Tuning the minimum direct gap of SnS2 (P6_3mc) by biaxial strain in the (0001) plane

For SnS2 (P6_3mc), we want the biaxial strain in the (0001) plane at which its minimum direct gap equals 1.329 eV within 0.003 eV. Runs with rev-vdW-DF2 in VASP settle this. The settings available for the runs were -1, 0, +1 and +2 %, and no others.

Starting with +1 %, we get 1.318 eV. This is too low, but a single point does not show the direction, so we make a second run at -1 %. The result is 1.338 eV. The straight line through the last two points meets the target at roughly -0.1 %. At 0 %, the closest available setting, the result is 1.330 eV. That is close enough to the target of 1.329 eV, and the search stops after three runs.

The table below lists all the runs described above, in the order in which they were made.

```
strain (%)  minimum direct gap (eV)
1                             1.318
-1                            1.338
0                             1.330
```